The target is a maximum zone-centre phonon frequency without LO shift of 658.29 cm⁻¹, within 20.00 cm⁻¹. There are 13 crystals of four elements to choose from. Candidates are calculated one by one, using SevenNet-l3i5+D3(BJ) in SevenNet. The volume per atom of every candidate is known from earlier calculations. Here they are.

```
candidate,structure,volume per atom (Å³)
BaSrTi2O6,Amm2,12.6
KZr2AlO6,Amm2,18.3
NaZnBO3,C2/c,10.2
LaAl2BiO6,P4/mmm,10.8
Y3AlGa2N6,Cm,14.3
SiGePb2O8,Pm,11.3
Li2TaNbO6,C2,11.9
Mg4Al6SO12,I-43m,13.7
Cs2HfI3Cl3,R3m,38.9
Zn2CdHgS4,P3m1,22.5
Sb6Te6Se2S,Cm,28.9
ScAl2InN4,P4mm,10.3
RbLiBrCl,R3m,26.4
```

Among crystals of four elements, a larger volume per atom mostly goes with a lower maximum zone-centre phonon frequency without LO shift. Earlier results show this. We use it to pick the next candidate.

The first candidate is LaAl2BiO6. Its maximum zone-centre phonon frequency without LO shift comes out at 704.15 cm⁻¹.

The value is too high. The next crystal, Li2TaNbO6, has a larger volume per atom: 11.9 Å³. It gives 742.60 cm⁻¹.

The result for Li2TaNbO6 moved away from the target. This goes against the rule of thumb. So the volume per atom is not all that counts. The search goes on. Since the value is above the target, we try Y3AlGa2N6, with a larger volume per atom of 14.3 Å³. This gives 668.00 cm⁻¹.

The search ends here. This crystal is the one sought.